What we want is the biaxial strain in the (111) plane at which AlF3 (ReO3 type) has a maximum zone-centre phonon frequency without LO shift of 639.5 cm⁻¹, give or take 2.0 cm⁻¹. To find it, we run PBEsol calculations in VASP. Here the choice is fixed in advance: a run is possible at -0.75, 0, +0.75 and +1.5 % and at no other setting.

Our first run is at +0.75 %, and it returns 650.5 cm⁻¹. Higher than we want. A single run can't show the direction, so we take -0.75 % next and get 678.9 cm⁻¹. Put a straight line through the last two results and it crosses the target around +1.33 %. The closest setting on offer is +1.5 %, which gives 640.4 cm⁻¹. Here the result is inside the tolerance, and the search is done after three runs.